### The effective hole mass of NbCl3O (P4_2/mnm) as a function of pressure

We want to find the pressure at which NbCl3O (P4_2/mnm) has an effective hole mass of 1.35 mₑ, to within 0.03 mₑ. The calculations use r2SCAN+D3(BJ) in VASP. Only the settings 0, 1.5, 3 and 4.5 GPa can actually be computed here.

A first run at 0 GPa comes out at 1.87 mₑ.

We started at the edge of the range and landed too high. From here the search can only go one way, so we try 1.5 GPa. This gives 1.50 mₑ.

That step went the right way but not far enough, so we go further, to 3 GPa. It gives 1.33 mₑ.

That is within the tolerance, so the search ends here after three runs.

An interpolation between the runs puts the exact 1.35 mₑ at about 2.82 GPa.